## Choosing among crystals of space group I4_1/a by formation energy

Among 14 crystals of space group I4_1/a, which one has a formation energy of −1.3032 eV/atom, to within 0.1000 eV/atom? Each candidate is calculated in turn with SevenNet-l3i5, using SevenNet 0.13.0.

The table below lists the volume per atom of every candidate, taken from earlier calculations.

```
candidate  volume per atom (Å³)
ZrHfO4                     11.5
CaTeO4                     13.7
HfGeO4                     10.6
ZrTiO4                     11.1
TiSnO4                     11.1
CaSeO4                     13.0
AgReO4                     15.1
BiAsS4                     23.3
BiAsO4                     13.1
AuReO4                     15.2
HfGeSe4                    23.6
HfSnS4                     21.4
HfTiO4                     10.8
GeSnO4                     10.8
```

Previous work on crystals of space group I4_1/a shows that a larger volume per atom mostly comes with a higher formation energy, which gives us a sensible order in which to try the candidates.

First, TiSnO4 is calculated, giving a formation energy of −2.1994 eV/atom. This is too low, so the next candidate should have a larger volume per atom: AgReO4, with 15.1 Å³. It gives −1.2457 eV/atom. The target of −1.3032 eV/atom is met within the tolerance, so this is the crystal we wanted.